**Search among crystals that contain aluminium for a specified formation energy**

The aim is to identify which of 11 crystals that contain aluminium has a formation energy of -0.50 eV/atom, within 0.10 eV/atom. The formation energy is calculated for one candidate at a time with PBEsol in SIESTA 5.4.2. The table below lists the volume per atom of the candidates, as determined in earlier calculations.

```
candidate           volume per atom (Å³)
TiTaNbAl9 (Cm)                     15.66
SrTiAl2O6 (P4/mmm)                  9.86
Al3Ga4As7 (R3m)                    23.14
AlGaInSb3 (Pmm2)                   31.20
Al5In (C2/m)                       17.71
AlGaNi2 (Heusler)                  11.88
AlGa2Ag3S6 (P31m)                  18.51
YScAlGaN4 (Cm)                     11.10
TaAlCuAg (P4mm)                    14.91
LiAlO2 (R3m)                       10.08
TiNbAl2 (I4/mmm)                   16.10
```

Earlier results for crystals that contain aluminium show that those with a larger volume per atom mostly have a higher formation energy. This is used to guide the choice of candidates.

A first calculation for Al5In gave a formation energy of 0.10 eV/atom. To bring the value down, the search moved to a smaller volume per atom: TiTaNbAl9, with 15.66 Å³, gave -0.39 eV/atom. A linear estimate from the last two points places the target near a volume per atom of 15.20 Å³. The closest remaining candidate is TaAlCuAg, at 14.91 Å³, which yielded -0.08 eV/atom. The result for TaAlCuAg moved away from the target, contrary to the rule of thumb, so the volume per atom is evidently not the only factor. The search continues. As the last result is too high, AlGaNi2, with a smaller volume per atom (11.88 Å³), was calculated next and gave -0.54 eV/atom. This crystal reproduces -0.50 eV/atom within the tolerance and is therefore the one that was looked for.